Target ionisation energy for C (diamond): a search over the thickness of a hydrogen-capped film with (110) faces

The aim here is to find the thickness of a hydrogen-capped film with (110) faces that gives C (diamond) an ionisation energy of 2.950 eV within 0.010 eV. All calculations were done with PBEsol in VASP. Only 5, 10.1, 15.1 and 20.1 Å can be used as settings.

The first run, at 5 Å, gives 3.492 eV. First run: an extreme setting, and the value is too high. There is nothing further out in that direction, so the search moves the other way. 10.1 Å gives 3.071 eV. Since the last step did not go far enough, I moved on to 15.1 Å and obtained 2.984 eV. The last step went in the right direction but not far enough, so I continued to 20.1 Å. It gives 2.953 eV. This is within the tolerance of the target, so I stopped the search here.

The following table gives the complete sequence of runs described above.

```
thickness (Å)  ionisation energy (eV)
5                               3.492
10.1                            3.071
15.1                            2.984
20.1                            2.953
```